Locating the biaxial strain in the (0001) plane that sets the volume per atom of AlGa7As6P2 (R3)

The aim was to find the biaxial strain in the (0001) plane that brings the volume per atom of AlGa7As6P2 (R3) to 20.978 Å³, within 0.050 Å³. The calculations used PET-OMat-S+D3(BJ) in UPET. Only the settings -1.2, 0, +1.2 and +2.4 % can be computed.

We started at 0 % and obtained 20.321 Å³. So far the result is too low. It is known that stretching a crystal usually gives it more volume. The search therefore moves to +1.2 %. There the value is 20.675 Å³.

From the last two runs, a linear estimate puts the target at about +2.2 %. The run at the nearest setting, +2.4 %, yielded 21.002 Å³. This lies within the tolerance of the target value. No further runs are needed.